For 9 crystals of space group P6_3mc, the question is which one has a transverse speed of sound of 3.580 km/s, give or take 0.090 km/s. The transverse speed of sound of each candidate is calculated in turn with PBEsol in the unnamed code. Listed below is the volume per atom of the candidates, as found in earlier calculations.

```
candidate	volume per atom (Å³)
Ga2InP3	21.81
Ga2InN3	12.70
ZrAlWC	14.69
TiAlMoC	13.18
TiMoSiC	12.47
LiLaGe	22.69
KGeSb	31.40
LaCdGe	24.67
ScCdGe	19.12
```

For crystals of space group P6_3mc, earlier results suggest that the transverse speed of sound is mostly lower where the volume per atom is larger. Candidates are chosen with this in mind.

First in line is LaCdGe, with a transverse speed of sound of 2.344 km/s. That is too low, so a crystal with a smaller volume per atom comes next: ZrAlWC, with 14.69 Å³. It gives 3.623 km/s. With this result, the search has found its crystal.